### Finding the pressure that gives Ga3Sb2P (P3m1) the right lattice parameter c

The aim here is to find the pressure at which the lattice parameter c of Ga3Sb2P (P3m1) reaches 20.431 Å, within 0.020 Å. Calculations with PBE in VASP 6.6.1 provide the answer. Runs are available at 0, 1.5, 3 and 4.5 GPa and at no other settings.

The first run, at 0 GPa, gives 20.895 Å.

It is known that pressure usually shortens the lattice parameters. Since the value found so far is too high, the search shifts accordingly to 3 GPa, where the result is 20.567 Å.

A linear estimate from the last two runs points to roughly 4.2 GPa, so the next run uses the nearest available setting, 4.5 GPa, and yields 20.430 Å.

The result sits close enough to the target to count as a hit, and the search finishes after three runs.